Target: a density of 11.843 g/cm³ for Mn3In2Re3C2 (P4mm), within 0.008 g/cm³. Setting varied: biaxial strain in the (110) plane. Method: SevenNet-l3i5 in SevenNet. Keep in mind that the calculations are available at -0.5, 0, +0.5 and +1 % and at no other settings.

Starting at 0 %, we obtain 11.954 g/cm³.

At this point the result is too high. It is known that stretching a crystal usually lowers its density. Following that, the next run uses +0.5 %, and the value there is 11.900 g/cm³.

Fitting a straight line to the last two runs gives about +1.03 %. The nearest available setting, +1 %, yields 11.844 g/cm³.

This falls inside the tolerance, so no further runs are needed. In total the search took three runs.